Which of 12 crystals of space group P3m1 has a minimum direct gap of 1.2 eV, within 0.1 eV? Candidates were calculated one at a time with LAK in VASP. Before these calculations, the structures had been relaxed with PBEsol.

Known values of the mean atomic mass for the candidates were as follows:

| candidate | mean atomic mass (u) |
|---|---|
| AlGaInSb3 | 96 |
| GaAlP2 | 40 |
| Zn3Hg3SeS5 | 86 |
| GaAlSb2 | 85 |
| MgHgSe2 | 96 |
| Si7SnC8 | 26 |
| ScCuS2 | 43 |
| Al2B2PN3 | 19 |
| GaAlAs2 | 62 |
| CdPbTeSe | 132 |
| AlGaIn2N4 | 48 |
| In3AsP2 | 80 |

Earlier results for crystals of space group P3m1 showed that those with a higher mean atomic mass mostly had a smaller minimum direct gap. This guided the choice of candidates.

First, MgHgSe2 was calculated: 0.9 eV.

This was too low, so a crystal with a lower mean atomic mass came next: GaAlSb2, whose mean atomic mass was 85 u. It gave 0.9 eV.

Being too low, the result pointed to a lower mean atomic mass. In3AsP2 (80 u) was calculated next and gave 1.2 eV.

This was the crystal that was sought, and the search stopped after three runs.